Finding a given density among crystals of space group P-62m

The question is which of 15 crystals of space group P-62m has a density of 11.060 g/cm³, within 0.400 g/cm³. The density is calculated with MACE-MPA-0 in MACE, one candidate at a time.

The candidates are listed below together with their known mean atomic mass.

| candidate | mean atomic mass (u) |
|---|---|
| Ta2MoN3 | 83.3 |
| Pd6Si2Ge | 85.3 |
| HfMnB | 81.4 |
| TmAgGe | 116.5 |
| YAgSi | 75.0 |
| MnRuAs | 77.0 |
| Hf3Bi2S3 | 131.2 |
| NbFeB | 53.2 |
| Pt6Si2Ge | 144.4 |
| TaFeB | 82.5 |
| Ta2CrN3 | 76.0 |
| Lu3Ga5Ni | 103.6 |
| HfRhSi | 103.2 |
| Mg2Zn | 38.0 |
| Sr2H3NO6 | 24.0 |

Within crystals of space group P-62m, previous results suggest that a higher mean atomic mass usually comes with a higher density, so the mean atomic mass serves as a guide.

The search opens with Pd6Si2Ge, for which the result is 9.545 g/cm³. The value is too low, which points to a higher mean atomic mass. The next choice, HfRhSi at 103.2 u, yields 10.777 g/cm³. The value is close enough to the target of 11.060 g/cm³, so the search ends with this crystal.